At what biaxial strain in the (001) plane does the minimum direct gap of Li2O (antifluorite) reach 4.891 eV within 0.030 eV? Runs with PBE in Quantum ESPRESSO settle this. Calculations are available only at 0, +1.2, +2.4 and +3.6 %, so the answer must be chosen from these settings.

A first calculation at 0 % yields 5.245 eV. A value above the target at the extreme first setting leaves only the settings on one side. Of these, +1.2 % comes next and yields 5.061 eV. A straight line through the two latest results gives about +2.3 % for the target. The nearest available setting, +2.4 %, yields 4.880 eV. The target of 4.891 eV is thereby reached within the tolerance, after three runs in total.